## Choosing a crystal with a set band gap from a group of crystals of space group Cmm2

This search looked for a crystal among 11 crystals of space group Cmm2 with a band gap of 1.10 eV, within 0.06 eV. The band gap was computed one candidate at a time, with WC in GPAW 26.7.0. For the geometry, structures that had previously been relaxed with r2SCAN were used.

For all candidates, the mean atomic mass was already available, as shown in the table.

| candidate | mean atomic mass (u) |
|---|---|
| FeCu3Se2S2 | 58.57 |
| WMoSi2Ge2 | 80.20 |
| V2MoO8 | 29.62 |
| TaNbW2O8 | 64.13 |
| SiGeSn2O8 | 38.84 |
| NiCu3Se2S2 | 58.92 |
| MnCu3Se2S2 | 58.45 |
| TiIr2WO8 | 62.01 |
| Hf2NbFeO8 | 52.81 |
| MgCdB4H16 | 8.91 |
| WMoO6 | 46.97 |

Among crystals of space group Cmm2, a higher mean atomic mass had mostly come with a smaller band gap in earlier results, so this trend was followed when picking candidates.

The first candidate was FeCu3Se2S2, with a calculated band gap of 0.00 eV. Because the result was too low, the search turned to a lower mean atomic mass. SiGeSn2O8, with a mean atomic mass of 38.84 u, gave 1.51 eV. A straight line through the last two results put the target at a mean atomic mass of about 44.20 u. Of the remaining candidates, WMoO6 came closest, with 46.97 u, and it gave 1.10 eV. This identified the crystal that had been sought, so no more candidates were checked.